Determination of the pressure that yields a target lattice parameter a in Al2Co4Si3Ge (Cm)

The target is a lattice parameter a of 11.35 Å for Al2Co4Si3Ge (Cm), within 0.02 Å. The corresponding pressure is located by a sequence of PBEsol calculations in VASP 6.6.1. The set of settings at which runs are possible is limited to 0, 5, 10 and 15 GPa.

Starting at 0 GPa, the calculation returns 11.46 Å. The current value is too high. It is known that pressure usually shortens the lattice parameters. The search therefore moves to 10 GPa, which yields 11.30 Å. The straight line through the two most recent results meets the target at roughly 6.9 GPa. At 5 GPa, the nearest setting that can be used, the calculation gives 11.38 Å. Neither 5 GPa nor 10 GPa gives a result within the tolerance, although they are neighbouring settings and the target, 11.35 Å, lies between their results. The closest result is 11.38 Å, for 5 GPa. A linear estimate places the target at about 6.9 GPa.